## Biaxial strain in the (0001) plane as a handle on the maximum atomic spin moment of Ti3CrMo2N6 (P-6)

Which biaxial strain in the (0001) plane gives Ti3CrMo2N6 (P-6) a maximum atomic spin moment of 0.81 μB, within 0.02 μB? Calculations with RPBE in SIESTA 5.4.2 will tell us. Just so it's clear where the structures come from, they had been relaxed with PBEsol beforehand, not with the method used for these values. Here the choice is fixed in advance: a run is possible at -1.5, -0.75, 0, +0.75 and +1.5 % and at no other setting.

The first run, at 0 %, gives 0.71 μB. Too low, then. With a single point there's no telling which direction helps, so we try -1.5 % and get 0.51 μB. Put a straight line through the last two results and it crosses the target around +0.75 %. The closest setting on offer is +0.75 %, which gives 0.80 μB. That is within the tolerance, so we stop.